The question is which of 11 crystals that contain lanthanum has an elastic constant C13 of 87.4 GPa, within 3.0 GPa. The elastic constant C13 is calculated with PET-OMat-S in UPET, one candidate at a time. Earlier calculations supply the mean nearest-neighbour distance of the candidates, which the table below collects.

```
candidate,mean nearest-neighbour distance (Å)
LaHfN2 (P4/mmm),2.45
LaCeAl2Sn2 (P-6m2),2.88
LaAlO3 (R-3c),2.04
NaLaSn2S6 (P4/mmm),2.72
LaZnAuBi2 (P3m1),2.88
LaZnNi2Si (I4mm),2.49
LiLa2NiSb4 (P-4m2),2.93
LaGdH6 (R-3m),2.30
La2PN (P4/mmm),2.87
LaLuAl2O6 (P-3m1),1.95
LaNi2SiSn (I4mm),2.53
```

Earlier results for crystals that contain lanthanum show that those with a larger mean nearest-neighbour distance mostly have a lower elastic constant C13. The choice of candidate follows this rule.

First, LaLuAl2O6 is calculated, giving 138.8 GPa. Since the result is too high, LaHfN2 is taken next, with its larger mean nearest-neighbour distance of 2.45 Å. It gives 94.5 GPa. The last two results, joined by a straight line, point to a mean nearest-neighbour distance of about 2.53 Å. Of the remaining crystals, LaNi2SiSn, with 2.53 Å, is closest and gives 84.0 GPa. Drawn through the last two results, a straight line meets the target at a mean nearest-neighbour distance of about 2.50 Å. Nearest among those left is LaZnNi2Si, at 2.49 Å. It yields 84.5 GPa. This crystal is therefore the one sought, found after four runs.